The task is to find, among 9 crystals of four elements, a crystal with a shear modulus of 17.84 GPa, within 4.00 GPa. Each candidate is calculated in turn with PET-OMAD-S in UPET. The table below lists the volume per atom for every candidate, taken from earlier calculations.

| candidate | volume per atom (Å³) |
|---|---|
| CaAl2GaAs (P3m1) | 21.31 |
| ZrHfTiN3 (P-6m2) | 10.81 |
| Al5InAs3P3 (Pm) | 22.42 |
| ZnCd2HgTe4 (P-4m2) | 32.71 |
| TiAlAgIr (F-43m) | 14.92 |
| TiNbMoSi6 (P2) | 13.79 |
| Ca6As2Br3Cl3 (Pmmm) | 27.52 |
| GaCuSeS (Cc) | 19.79 |
| Ge4SnPb5C2 (C2) | 26.25 |

We let earlier results for crystals of four elements guide the choice. In those, the ones with a larger volume per atom mostly have a lower shear modulus.

First up is GaCuSeS. Its shear modulus is 30.12 GPa. With the result above the target, the next choice is CaAl2GaAs, which has a larger volume per atom of 21.31 Å³. Its result is 24.07 GPa. Drawing a straight line through the two latest results suggests a volume per atom of about 22.88 Å³. The closest remaining candidate is Al5InAs3P3 (22.42 Å³), which gives 35.85 GPa. This time the rule of thumb fails: Al5InAs3P3 takes us further from the target, which shows that the volume per atom alone does not decide the outcome. We continue. Since the result is above the target, we pick a crystal with a larger volume per atom, namely Ge4SnPb5C2 (26.25 Å³). It gives 19.10 GPa. That meets the target of 17.84 GPa, and this crystal is the one we were after.